For SiC (wurtzite), the goal is an ionisation energy of 5.24 eV, with a tolerance of 0.01 eV. The setting to vary is the thickness of a hydrogen-capped film with (10-10) faces, and each run is a rev-vdW-DF2 calculation in CP2K. The atomic positions and cell shapes were taken from PBEsol relaxations done beforehand. The available runs cover 5.3, 8, 10.7 and 13.3 Å and nothing in between.

A first run at 8 Å returns 5.17 eV.

That is too low, and a single run does not show which way to go, so a second run follows at 5.3 Å. It gives 5.24 eV. This result falls inside the tolerance, and the search stops here.